We search for the biaxial strain in the (010) plane that sets the volume per atom of Cu5AuSn6 (C2/m) to 20.37 Å³ within 0.05 Å³. Each run uses PBE in VASP 6.6.1. Calculations are available only at -3, -1.5, 0, +1.5 and +3 %.

Our first run uses 0 % and returns 20.09 Å³. The result to date is too low. The next step follows from the fact that stretching a crystal usually gives it more volume. Setting +1.5 % gives 20.37 Å³. The search is complete after two runs, as this result lies within the tolerance.